## The elastic constant C33 across crystals of space group R3m and the choice of a candidate

In this protocol the elastic constant C33 of 16 crystals of space group R3m is calculated one crystal after the other with PBE in CP2K until one of them reaches 50.3 GPa within 9.0 GPa.

The starting point is the mean nearest-neighbour distance of the candidates, taken from earlier calculations and given in the following table.

\begin{tabular}{lr}
\hline
candidate & mean nearest-neighbour distance (Å) \\
\hline
AlInCdO4 & 2.0213 \\
VGaC2 & 1.9161 \\
GeSnPb2 & 2.8431 \\
Al4Sb3As & 2.6170 \\
Si6SnPb & 2.4668 \\
AlBSbAs & 2.2532 \\
CdPbTeS & 2.9479 \\
Ge3C & 2.1536 \\
TaGaC2 & 2.0228 \\
MgSnN2 & 2.0769 \\
BaSrSO & 2.8540 \\
HfSiC2 & 1.9739 \\
InBP2 & 2.1378 \\
SiGe7Sn2 & 2.5118 \\
In4AsP2N & 2.4591 \\
CdSnTeS & 2.8892 \\
\hline
\end{tabular}

The choice of candidate follows a trend seen in earlier results for crystals of space group R3m: where the mean nearest-neighbour distance is larger, the elastic constant C33 is mostly lower.

1. We begin with MgSnN2, and the calculation gives 215.8 GPa.
2. The result is above the target, so we continue with Al4Sb3As, a candidate with a larger mean nearest-neighbour distance (2.6170 Å), and obtain 106.8 GPa.
3. By a straight line through the last two results, the target lies near a mean nearest-neighbour distance of 2.8970 Å. CdSnTeS comes closest among the rest (2.8892 Å) and gives 15.1 GPa.
4. From the last two results on a straight line, the target lies at about 2.7847 Å in mean nearest-neighbour distance. The run on GeSnPb2 (2.8431 Å) gives 55.5 GPa.

This lies within the tolerance around the target of 50.3 GPa, so this crystal is the one sought, found after four runs.